At which biaxial strain in the (0001) plane does the mean nearest-neighbour distance of GeBi2Sb2Te7 (P-3m1) come to 3.054 Å, to within 0.001 Å? Calculations with LDA in SIESTA 5.4.2 are used to answer this. Calculations are available only at the following settings: 0, +1, +2 and +3 %.

The initial setting is 0 %, and the corresponding result is 3.035 Å. So far the result is too low. It is known that stretching a crystal usually moves its atoms apart. The search therefore moves to +1 %, which yields 3.045 Å. A straight line through the last two runs reaches the target at about +1.9 %. The nearest available setting is +2 %, which gives 3.055 Å. The result is within the tolerance, so no further run is needed. In total, three runs were made.